This memo sets out a search among 11 point defects in crystals that contain nitrogen for a defect formation energy of 4.32 eV within 0.30 eV, calculating one candidate at a time with r2SCAN in the unnamed code.

For each candidate, the outward shift of the neighbours from previous calculations is tabulated below.

| candidate | crystal structure | defect | mean outward shift of neighbours (Å) |
|---|---|---|---|
| ZrHf2NbN4 | Cmmm | Nb vacancy, cell of 31 atoms | 0.056 |
| SrN6 | Fddd | N vacancy (3-fold site), cell of 55 atoms | -0.578 |
| Hf2TiCN2 | I4/mmm | C vacancy, cell of 29 atoms | 0.094 |
| Sc3Ga2InN6 | Cm | Sc-on-Ga antisite (site 1 of 2), cell of 24 atoms | 0.035 |
| NaCNO | R3m | N vacancy, cell of 51 atoms | -0.371 |
| ZrHfN | Pmn2_1 | Hf-on-Zr antisite, cell of 24 atoms | -0.026 |
| HfTaNb4N6 | Amm2 | N vacancy (next to 1 Hf, 3 Nb and 2 Ta), cell of 23 atoms | 0.006 |
| Ti3CN2 | C2/m | Ti vacancy (site 3 of 4), cell of 35 atoms | 0.069 |
| Al3GaSbN3 | – | Al vacancy (site 3 of 3), sheet, cell of 31 atoms | 0.200 |
| Zr3HfN4 | C2/m | Zr vacancy (site 1 of 3), cell of 31 atoms | 0.088 |
| Al3Ga2InN6 | Pm | Al vacancy (site 2 of 3), cell of 23 atoms | 0.254 |

For point defects in crystals that contain nitrogen, previous results indicate that the defect formation energy is mostly higher where the outward shift of the neighbours is larger. The choice of the next candidate follows this trend. The first calculation, for the C vacancy in Hf2TiCN2, yields 1.84 eV. The value falls short of the target. We therefore moved to the Al vacancy in Al3Ga2InN6, whose outward shift of the neighbours is larger at 0.254 Å, and obtained 8.83 eV. The last two results, joined by a straight line, point to an outward shift of the neighbours of about 0.151 Å. The Al vacancy in Al3GaSbN3, with 0.200 Å, is the closest remaining candidate and gives 7.69 eV. Outcome: no match found. The guiding rule, taken together with the results so far, places the outward shift of the neighbours of the required crystal between 0.094 Å and 0.200 Å. No untried candidate lies in that interval. Closest result recorded: the C vacancy in Hf2TiCN2, with 1.84 eV.